Using vdW-DF-cx in Quantum ESPRESSO 7.5, we searched for the thickness of a film with (110) faces at which the band gap of CdS (zinc blende) equalled 1.271 eV within 0.040 eV. All crystal structures had been relaxed beforehand with PBE. The available settings were 4.2, 8.4, 12.6 and 16.8 Å, and no calculations were made between or beyond them.

The first run, at 8.4 Å, gave 1.571 eV. As the first value was too high and its trend unknown, a second run was made at 4.2 Å, which gave 2.003 eV.

That step moved away from the target, so we turned to 16.8 Å, on the other side, and obtained 1.263 eV. The value was within the tolerance of the target, which ended the search.

The following table summarises the runs in the order in which they were done.

| thickness (Å) | band gap (eV) |
|---|---|
| 8.4 | 1.571 |
| 4.2 | 2.003 |
| 16.8 | 1.263 |